At which pressure does the lattice parameter c of AlInSbP (Pmm2) reach 3.110 Å, within 0.002 Å? PBEsol calculations in SIESTA 5.4.2 answer this. Only 0, 0.5, 1, 1.5 and 2 GPa are available as settings for the runs.

A first calculation at 0 GPa yields 3.149 Å. The value so far is too high. Since pressure usually shortens the lattice parameters, the next setting is 1 GPa, which gives 3.128 Å. From a straight line through the last two points, the target lies at about 1.86 GPa. At 2 GPa, the nearest available setting, the run gives 3.110 Å. The result is close enough to 3.110 Å, and the search ends here.

Below are the runs described above, in order of execution.

| pressure (GPa) | c (Å) |
|---|---|
| 0 | 3.149 |
| 1 | 3.128 |
| 2 | 3.110 |